To find which of 13 crystals that contain tungsten came to a formation energy of -0.3763 eV/atom, within 0.0500 eV/atom, candidates were calculated singly in the unnamed code with rVV10. Values of mean nearest-neighbour distance from earlier calculations were available for all candidates and are given below.

```
candidate    structure  mean nearest-neighbour distance (Å)
Nb2WMoSe4S4         Pm                                2.496
WMo3Te5S3           Cm                                2.569
MgWGe2O5          P3m1                                2.015
WSnSe2S2            Cm                                2.503
WMo3S8            Imm2                                2.435
W4Te5S3           P3m1                                2.615
W3MoO8           P-6m2                                2.063
W3Te5Se             Cm                                2.684
Ti3WTeSe5S2       P3m1                                2.563
W2TeSe3           Imm2                                2.606
NbWMo2Se8        P-6m2                                2.587
WMoSeS3           P3m1                                2.462
NbWTe2S2          P3m1                                2.587
```

Earlier results for crystals that contain tungsten showed that those with a larger mean nearest-neighbour distance mostly had a higher formation energy, and this guided the choice of candidates. WMoSeS3 was calculated first. Its formation energy was -0.8247 eV/atom. The result was too low, so a crystal with a larger mean nearest-neighbour distance was taken next: W4Te5S3, whose mean nearest-neighbour distance is 2.615 Å. It gave -0.2576 eV/atom. A candidate with a smaller mean nearest-neighbour distance was needed because the result was too high. WMo3Te5S3, with 2.569 Å, gave -0.4067 eV/atom. This was the crystal sought, and the search ended after three runs.